### A minimum optical phonon frequency to order: picking from crystals of space group Cm

One by one, 13 crystals of space group Cm can be calculated with PET-MAD-S 1.6+D3(BJ) in UPET. The question is which of them has a minimum optical phonon frequency of 25.5 cm⁻¹, within 3.0 cm⁻¹. The following table lists the bulk modulus of the candidates, known from earlier calculations.

| candidate | bulk modulus (GPa) |
|---|---|
| GeSn2Se4S2 | 38.4 |
| SnPI | 25.9 |
| Al2Ga2InAs5 | 65.6 |
| Al2Ga2InP5 | 78.5 |
| Ga3In3Sb2P4 | 63.4 |
| In4Te2SeS | 27.9 |
| Ga2InSb3 | 47.4 |
| WMoTe2S2 | 51.5 |
| YGa4InN6 | 169.3 |
| In4Se3S | 30.3 |
| Al2Ga2InN5 | 189.9 |
| Al2Ga2InSb5 | 49.8 |
| In4SbAs2P | 55.8 |

Within crystals of space group Cm, earlier results link a higher bulk modulus to a higher minimum optical phonon frequency in most cases. That link steers the choice. First up is Ga3In3Sb2P4, which gives 47.5 cm⁻¹. The result lies above the target. We move to a crystal with a lower bulk modulus, SnPI (25.9 GPa), and get 25.5 cm⁻¹. The value lies within the tolerance, which makes this crystal the answer to the search.